Screening of crystals of the CdI2 type for a target density

Of 10 crystals of the CdI2 type, one is sought whose density comes to 18.49 g/cm³, within 0.50 g/cm³. Each candidate is calculated in turn with PBE in VASP. The table lists the known mean atomic mass of every candidate.

| candidate | mean atomic mass (u) |
|---|---|
| RbSi2 | 47.2 |
| Ta2C | 124.6 |
| Ir2Ru | 161.8 |
| ScTa2 | 135.6 |
| Cs2Au | 154.3 |
| CuSb2 | 102.4 |
| LaF2 | 59.0 |
| ReSb2 | 143.2 |
| CrO2 | 28.0 |
| La2Os | 156.0 |

Among crystals of the CdI2 type, a higher mean atomic mass has mostly gone with a higher density in earlier results, and the search uses this as a guide. The first candidate is RbSi2, with a density of 2.86 g/cm³. Too low, so the search moves to a higher mean atomic mass. The choice is Ir2Ru, with 161.8 u, which gives 18.83 g/cm³. The result lies within the tolerance, so this crystal is the one sought. The search took two runs.